We asked at which biaxial strain in the (11-20) plane the volume per atom of AuPd (R-3m) reaches 15.672 Å³, to within 0.030 Å³, and answered this with EAM calculations in LAMMPS 22 Jul 2025. Runs could be performed only at -3, -1.5, 0, +1.5 and +3 %.

Starting at 0 %, we obtain 15.843 Å³. At this point the value is too high. It is known that stretching a crystal usually gives it more volume. Following this, we chose -1.5 %, which gives 15.692 Å³. The result falls within the tolerance, which completes the search after two runs.